### Determination of the biaxial strain in the (010) plane that sets the minimum direct gap of InS (C2/m)

Target: a minimum direct gap of 1.06 eV for InS (C2/m), within 0.02 eV. Variable: biaxial strain in the (010) plane. Method: LDA (VWN) in FLEUR MaX-R8.1. Before these calculations, all structures had been relaxed with PBE+D3(BJ). Only the settings 0, +1, +2 and +3 % are accessible to the calculations.

A first calculation at 0 % gives 1.31 eV. The first run used the outermost setting and gave a value that is too high. Only settings on one side remain, so the next run uses +2 %. It gives 1.07 eV. The value is within the tolerance. The search ends.